**Which biaxial strain in the (0001) plane gives Li2ZrWO6 (R3) the wanted density**

I looked for the biaxial strain in the (0001) plane that brings the density of Li2ZrWO6 (R3) to 5.769 g/cm³, within 0.020 g/cm³, using PBE in SIESTA and trying one setting after another. I should add that I can only run the calculations at -4.5, -3, -1.5 and 0 % and at nothing in between.

The first run, at −4.5 %, gave 6.129 g/cm³. The value so far was too high, and since stretching a crystal usually lowers its density, the next setting had to lie on the side that corrects this. I chose −1.5 %, which gave 5.880 g/cm³. On a straight line through the previous two points the target falls at about −0.2 %. Taking the nearest setting, 0 %, gave 5.759 g/cm³. Since this lies within the tolerance, the search was complete after three runs.